### TiNbSi4 (Pmma): finding the biaxial strain in the (001) plane that gives the wanted volume per atom

The task: find the biaxial strain in the (001) plane at which TiNbSi4 (Pmma) has a volume per atom of 14.337 Å³, within 0.040 Å³. We use r2SCAN in GPAW for each run. Only a fixed set of settings can be run: -4.5, -3, -1.5 and 0 %.

The first try is at -3 %, and it gives 14.053 Å³.

The last value was too low. Since stretching a crystal usually gives it more volume, the right move is toward 0 %. The result there is 14.595 Å³.

Draw a straight line through the last two results. It hits the target near -1.4 %. We run at -1.5 %, the closest setting we have, and get 14.313 Å³.

The search ends here, after three runs, since this result meets the target within the tolerance.